Which of 9 germanium-doped crystals that contain phosphorus has a substitution energy of 1.62 eV, within 0.05 eV? The substitution energy is calculated for one candidate at a time with PBEsol in the unnamed plane-wave code. Earlier calculations give the change in volume per atom of every candidate. These values are collected in the following table.

```
candidate    crystal structure                      defect  change in volume (%)
Ga5AsP4                     Cm  Ge-doped, cell of 30 atoms                   0.4
CaFeP2O7                   P-1  Ge-doped, cell of 44 atoms                   1.5
In4SbAsP2                   Cm  Ge-doped, cell of 32 atoms                  -1.4
CuPN2                    I-42d  Ge-doped, cell of 32 atoms                   5.7
In3As2P                   Pmm2  Ge-doped, cell of 24 atoms                   0.7
Al4Ga4As5P3                 Pm  Ge-doped, cell of 32 atoms                   0.9
TaNbAsP                   Imm2  Ge-doped, cell of 36 atoms                   0.1
Mg2InPN4                Pmn2_1  Ge-doped, cell of 64 atoms                  -0.5
Ga3InP4                   Amm2  Ge-doped, cell of 32 atoms                   0.7
```

In earlier results for germanium-doped crystals that contain phosphorus, the change in volume per atom and the substitution energy mostly rise together, so a larger change in volume per atom points to a higher substitution energy. This rule informs the choice.

1. For Ge-doped CaFeP2O7, the first candidate, the calculation yields 2.29 eV.
2. The value lies above the target. A smaller change in volume per atom is called for, and Ge-doped Ga5AsP4, at 0.4 %, gives 1.60 eV.

With this result the target is met within the tolerance. This crystal is the answer, and the search took two runs.